Using SevenNet 0.13.0 at the SevenNet-0 level, I search for the biaxial strain in the (001) plane that brings the volume per atom of ZnCdTe2 (P-4m2) to 32.345 Å³, with a tolerance of 0.030 Å³. Calculations were feasible at -3, -2, -1 and 0 % and at no other setting.

My first run, at −3 %, gives 32.091 Å³. At this point my result was too low. It is known that stretching a crystal usually gives it more volume, so the next setting I chose was −1 %, and it yielded 32.574 Å³.

Drawing a straight line through the two most recent results, I place the target at about −1.9 %. The calculation at −2 %, the closest setting available, yields 32.341 Å³. This is close enough to 32.345 Å³ to meet the tolerance, and I stopped there.

Below, the runs appear in the order of their execution.

| strain (%) | volume per atom (Å³) |
|---|---|
| −3 | 32.091 |
| −1 | 32.574 |
| −2 | 32.341 |